Search over share of Co replaced by Ni for a wanted maximum atomic spin moment of TiCo2Sn (Heusler)

At which share of Co replaced by Ni does the maximum atomic spin moment of TiCo2Sn (Heusler) come to 1.124 μB, within 0.010 μB? Calculations with PBEsol, run in Quantum ESPRESSO, are used to settle this. No runs can be made between the listed settings, which are 0, 6.25, 12.5 and 25 %.

Starting at 12.5 %, the workflow obtains 1.103 μB. Because the result is too low and one run cannot tell which way to go, 0 % is tried as a second setting, giving 1.059 μB. Since the last change moved the value away from the target, the setting is taken to the other side, to 25 %. The result there is 1.155 μB. Because the results for the neighbouring settings 12.5 % and 25 % bracket the target of 1.124 μB without either lying within the tolerance, no setting is selected. The nearer one is 12.5 %, which gives 1.103 μB. A straight line through both results meets the target at approximately 17.5 %.

All of these runs are collected in the following table, in the sequence in which they were carried out.

| share replaced (%) | max. spin moment of an atom (μB) |
|---|---|
| 12.5 | 1.103 |
| 0 | 1.059 |
| 25 | 1.155 |